A target Fermi velocity of 3.89 ×10⁵ m/s, with a tolerance of 0.01 ×10⁵ m/s, is set for GeSn2C (P-4m2). The required pressure is located by calculations with PBE in VASP 6.6.1. No settings other than 0, 2, 4 and 6 GPa can be used for runs.

At 0 GPa, a value of 3.73 ×10⁵ m/s is obtained in the first run. 2 GPa was chosen next and gave 3.79 ×10⁵ m/s. It was selected because the first run, made at an extreme setting, gave a value that was too low, which leaves only the settings on one side. From a straight line through the two most recent results, the target is expected near 5.3 GPa. At 6 GPa, the closest available setting, 3.89 ×10⁵ m/s is obtained. This is within the tolerance, and the search ends after three runs.